**Target maximum zone-centre phonon frequency without LO shift: a search over crystals that contain gallium**

The aim is to find, among 9 crystals that contain gallium, one with a maximum zone-centre phonon frequency without LO shift of 226.5 cm⁻¹ ± 20.0 cm⁻¹. Candidates are calculated one by one with PET-OMAD-S in UPET 0.3.1.

For each candidate, the mean atomic mass is known in advance. The values are:

```
candidate          mean atomic mass (u)
GaAl3As4 (P-43m)                  56.29
YAlGa2N4 (P2/m)                   38.92
LuGaSn (Imma)                    121.13
Al3GaP2N2 (P3m1)                  30.08
Ga8SbAs6P (Pmm2)                  72.50
AlGa3In4N8 (Pm)                   50.47
GaRe3 (Pm-3n)                    157.09
GaBO3 (R-3c)                      25.71
Al4GaIn2N7 (Imm2)                 36.10
```

Earlier results for crystals that contain gallium show that those with a higher mean atomic mass mostly have a lower maximum zone-centre phonon frequency without LO shift. This guides the choice.

The first candidate is GaAl3As4. Its maximum zone-centre phonon frequency without LO shift comes out at 361.8 cm⁻¹.

This is too high. A crystal with a higher mean atomic mass is next: LuGaSn, with 121.13 u. It gives 241.2 cm⁻¹.

That is within the tolerance, so this crystal is the one sought. The search took two runs.